Among 12 crystals that contain aluminium, I looked for one with an effective electron mass of 0.35 mₑ, within 0.04 mₑ, calculating the effective electron mass with PBE in CP2K 2026.2 for one candidate at a time. As a starting point, here are the band gaps of the candidates from earlier calculations.

| candidate | band gap (eV) |
|---|---|
| AlGa2As3 (Cm) | 0.4 |
| AlN (zinc blende) | 3.3 |
| LuScAl2O6 (P-3m1) | 3.8 |
| Al4AsP3 (Amm2) | 1.4 |
| Al2SbAs (C222) | 1.2 |
| VAlO4 (P-42_1m) | 0.9 |
| Al4As3P (I-42m) | 1.6 |
| Al2BN3 (P6_3mc) | 4.4 |
| TaAl2PO8 (P2) | 3.4 |
| ScAl2Ga3As6 (P3m1) | 0.7 |
| AlGa2InP4 (Pm) | 1.2 |
| Al3Ga2Sb2As2P (Cm) | 0.3 |

To choose the next candidate, I relied on earlier results for crystals that contain aluminium: those with a larger band gap mostly show a larger effective electron mass. The search began with AlGa2InP4, which gave 0.17 mₑ. As the value was too low, I moved to Al4As3P, whose band gap of 1.6 eV is larger. It gave 0.40 mₑ. From a linear estimate through the last two results, a band gap of about 1.5 eV would be needed. The nearest candidate left was Al4AsP3, at 1.4 eV, giving 0.32 mₑ. This crystal is therefore the one sought, found after three runs.